Goal: the pressure that brings the mean nearest-neighbour distance of Co2NiRuSi8 (Cmmm) to 2.2936 Å, within 0.0020 Å. Each run is a calculation with PBEsol in VASP. For reference, the settings that can be run are 0, 2.5, 5, 7.5 and 10 GPa. Values in between cannot be computed directly.

Starting at 0 GPa, the calculation gives 2.3117 Å. So far the result is too high. It is known that pressure usually brings the atoms closer together. That points to 2.5 GPa as the next setting, and it gives 2.3018 Å. From the last two runs, a linear estimate gives 4.6 GPa. The closest setting available is 5 GPa, and it gives 2.2924 Å. This meets the target of 2.2936 Å within the tolerance, which ends the search.